The goal is the biaxial strain in the (100) plane at which Na4TeO5 (P-1) has a band gap of 1.974 eV, to within 0.008 eV. Runs use PBE in GPAW 26.7.0. Runs are only possible at the settings -3.6, -2.4, -1.2 and 0 %.

A first run at -1.2 % yields 2.031 eV. The value is too high. With a single point the direction is unclear, so we try -2.4 %, which gives 2.086 eV. A straight line through the last two runs reaches the target at about 0.0 %. The nearest available setting is 0 %, which gives 1.974 eV. The result lies within the tolerance, and the search ends after three runs.